**Search over strain along [001] under uniaxial stress for a target volume per atom in Si5SnC6 (Cm)**

At what strain along [001] under uniaxial stress does the volume per atom of Si5SnC6 (Cm) come to 11.381 Å³, within 0.008 Å³? To answer this, we ran calculations with SevenNet-l3i5 in SevenNet at a sequence of settings. The calculations could only be carried out at -0.75, 0, +0.75 and +1.5 %, so the answer has to be read from these settings.

At 0 %, the first calculation returned 11.327 Å³. Since stretching a crystal usually gives it more volume, and the value found so far was too low, the search shifted to +0.75 %, where the result was 11.383 Å³. This lies within the tolerance, so the search ended here after two runs. An interpolation between the runs puts the setting for exactly 11.381 Å³ at roughly +0.723 %.